Dependence of the mean nearest-neighbour distance of InN (wurtzite) on biaxial strain in the (0001) plane

The aim was to find the biaxial strain in the (0001) plane for which the mean nearest-neighbour distance of InN (wurtzite) equals 2.198 Å within 0.001 Å. All runs used LAK in VASP 6.6.1. Calculations are available only at the following settings: -0.75, 0, +0.75 and +1.5 %.

We began at 0 %, which yields 2.190 Å. It is known that stretching a crystal usually moves its atoms apart. As the value so far was too low, the search moved to +1.5 %, where the result was 2.206 Å. A linear estimate from the last two results places the target near +0.75 %. At the closest available setting, +0.75 %, we obtain 2.198 Å. This lies within the tolerance of the target value, and the search therefore stops here.